The question is this. At which strain along [111] under uniaxial stress does the transverse strain of MnSi (P2_13) reach -0.17 %, within 0.03 %? Calculations with LDA in GPAW will answer it. Only the settings -1.6, -0.8, +0.8 and +1.6 % can be computed. Values between them are not available.

We begin at -0.8 %. The result is 0.17 %. The current value is too high. We recall that a crystal that is stretched in one direction usually shrinks across it. This points to +1.6 % as the next setting, and the calculation gives -0.33 %.

A straight line through the last two runs reaches the target at about +0.83 %. The nearest available setting is +0.8 %. It gives -0.17 %. The target of -0.17 % is thus met. The search required three runs.